Which of 8 films with (010) faces has an electron affinity of 2.91 eV within 0.07 eV? To answer this, candidates were calculated one after another using vdW-DF2 as implemented in SIESTA. The atomic positions and cell parameters used were those obtained from a previous PBEsol relaxation.

The band gap of each candidate, as known from earlier calculations, is listed in the table below.

| candidate | crystal structure | film | band gap (eV) |
|---|---|---|---|
| GaInN2(010) | Cm | 8.4 Å | 0.76 |
| YTaO4(010) | P2/c | 5.4 Å | 4.67 |
| NaLiY2Se4(010) | C2/m | 6.1 Å | 1.14 |
| PdSeS(010) | P2_1/c | 5.7 Å | 0.57 |
| Pb2O3(010) | Cmcm | 11.1 Å | 1.16 |
| CaCdS2O8(010) | Amm2 | 6.9 Å | 3.80 |
| Ge3Sn(010) | P2_1/m | 8.2 Å, H-capped | 0.90 |
| KIO3(010) | P2_1/m | 12.7 Å | 3.37 |

Among films with (010) faces, a larger band gap has in earlier results mostly gone with a smaller electron affinity. The selection of candidates was guided accordingly. Starting with Ge3Sn(010), the calculated electron affinity is 4.08 eV. This is too high, so a crystal with a larger band gap was chosen next: KIO3(010), with a band gap of 3.37 eV. It gives 2.94 eV. This crystal meets the requirement, and no further candidates were examined.